### Selection of a crystal by band gap from crystals that contain sulfur

Among 11 crystals that contain sulfur, a crystal with a band gap of 0.69 eV, within 0.10 eV, was sought by calculating the band gap of one candidate after another with N12-SX in VASP. The atomic positions and cell shapes had been optimized beforehand with r2SCAN.

The candidates are listed below together with their known mean atomic masses.

| candidate | structure | mean atomic mass (u) |
|---|---|---|
| GaCu2BS4 | I-42m | 42.0 |
| Mg2TeS | I-42d | 52.1 |
| PbS2 | I4/mcm | 90.4 |
| ScGaCu2S4 | I-42m | 46.3 |
| PbSeS | P4/mbm | 106.1 |
| SiS2 | P3_221 | 30.7 |
| CuSbS2 | Pnma | 62.4 |
| Cu2TeS | I-42d | 71.7 |
| Hg2TeS | I-42d | 140.2 |
| AlGaCu2S4 | I-42m | 44.0 |
| GaTlCu2S4 | I-42m | 66.2 |

The choice was guided by earlier results for crystals that contain sulfur, in which a higher mean atomic mass usually accompanied a smaller band gap.

1. Starting with ScGaCu2S4, the calculation gives a band gap of 2.18 eV.
2. Since the value exceeds the target, the next candidate is Cu2TeS, whose mean atomic mass is higher at 71.7 u. Its result is 0.00 eV.
3. The straight line connecting the two most recent results reaches the target at a mean atomic mass of about 63.7 u, so CuSbS2, with 62.4 u, is calculated next. It gives 1.63 eV.
4. According to a linear estimate, the target corresponds to a mean atomic mass of about 67.8 u. The candidate closest to this among those left is GaTlCu2S4 (66.2 u), with a result of 0.61 eV.

Its result meets the target of 0.69 eV within the tolerance, which identifies it as the crystal sought.